In this example, the share of As replaced by P is sought at which the lattice parameter c of Al2SbAs (P3m1) reaches 6.797 Å, within 0.007 Å. The question is answered by calculations with PBEsol in VASP. The choice of settings is limited, since a run can be set up only at 0, 33.3, 66.7 and 100 %.

First, the calculation is run at 33.3 %, giving 6.849 Å. So far the value is too high. One run is not enough to show which way to go, so the calculation is repeated at 66.7 %, giving 6.810 Å. The target has not yet been reached, although the last step went the right way. A run further on, at 100 %, gives 6.773 Å. The search ends here without success. Between 66.7 % and 100 % there is no further setting, and the target of 6.797 Å is passed somewhere between their results, yet both lie outside the tolerance. 66.7 % gives the nearest value, 6.810 Å. Interpolating linearly, about 78 % would be needed.